# Which volume per atom gives Ni (Pm-3m) the pressure we want?

The goal is to find the volume per atom that brings the pressure of Ni (Pm-3m) to 7.7 GPa, with a tolerance of 1.0 GPa. Each run is an r2SCAN calculation in the unnamed code. You can only run the calculation at the following settings: 11.079, 11.56, 12.042 and 12.524 Å³.

We start at 12.524 Å³ and get −5.9 GPa. At this point the result is too low, and a smaller volume means a higher pressure. The search therefore continues with 11.56 Å³, which yields 7.4 GPa. We are within the tolerance now, so the search stops here after two runs.